In this section, 10 crystals of space group P1 were searched for one with a minimum direct gap of 0.78 eV to within 0.06 eV. The runs were made one after another with r2SCAN in GPAW 26.7.0.

Earlier calculations had already given the formation energy for every candidate. These values are collected below.

| candidate | formation energy (eV/atom) |
|---|---|
| Zn4Si3GeN8 | -0.78 |
| CdHg5Te6 | -0.23 |
| Zn2Si2SbAsP2 | -0.25 |
| AlGaIn2S6 | -0.89 |
| Zn2Sn2SbAsP2 | -0.22 |
| Si5Ge7P16 | 0.07 |
| Zn2Ge2SbAsP2 | -0.19 |
| AlInCu2SeS3 | -0.78 |
| Cu4SiGeS6 | -0.49 |
| ZrZnCu2Se3S | -0.82 |

Among crystals of space group P1, a higher formation energy had mostly gone with a smaller minimum direct gap in earlier results. The choice of candidates followed this trend. The first candidate was AlInCu2SeS3, whose minimum direct gap came out at 1.02 eV. The value lay above the target. The next candidate therefore had a higher formation energy: Cu4SiGeS6, with -0.49 eV/atom, which gave 0.77 eV. It was thus the crystal that had been looked for, with a result matching the target of 0.78 eV.